**A target elastic constant C13 among crystals that contain cadmium**

We look for a crystal with an elastic constant C13 of 99.7 GPa, give or take 2.0 GPa, among 14 crystals that contain cadmium. Each candidate is calculated in turn with SevenNet-0 in SevenNet.

From earlier calculations, the volume per atom of each candidate is already known. The values are listed below.

```
candidate           volume per atom (Å³)
Mg2ZnCdO4 (R-3m)                  10.779
MgCdSn2O6 (R3)                    12.523
Ba3CdSb2O9 (P-3m1)                15.034
CdSnF4 (R-3m)                     15.197
CdGeAs2 (I-42d)                   26.414
In4CdSb4S (R3m)                   34.593
MnCdTe2 (P3m1)                    34.234
CdSnO3 (R-3)                      13.598
Mg2Zn5CdO8 (R3m)                  12.903
MgCd3Te2Se2 (P3m1)                32.273
CdPtSe2 (P-3m1)                   26.866
Ti2CdSnO6 (R3)                    13.005
MgZn6CdS8 (P-42m)                 21.298
CdSe (wurtzite)                   29.973
```

In crystals that contain cadmium, as earlier results show, the elastic constant C13 mostly decreases as the volume per atom becomes larger. This served as our guide in the search.

First we calculate CdPtSe2 and obtain 13.8 GPa. To bring the value up, we take Mg2ZnCdO4, which has a smaller volume per atom (10.779 Å³). This gives 100.0 GPa. This is the crystal we were looking for, so the search ends here.